Tuning the mean nearest-neighbour distance of Ga2SeS (single layer) through the biaxial strain in its plane

This search looks for the biaxial strain in its plane at which the mean nearest-neighbour distance of Ga2SeS (single layer) equals 2.3769 Å, with a tolerance of 0.0008 Å. The calculations are done with LDA in Quantum ESPRESSO 7.5. Calculations are available only at -1, -0.5, 0, +0.5 and +1 %.

The first run, at 0 %, gives 2.3690 Å. The value so far is too low. Since stretching a crystal usually moves its atoms apart, the next setting is +1 %. It gives 2.3772 Å. The target was 2.3769 Å. This result is within the tolerance, so no further run is needed.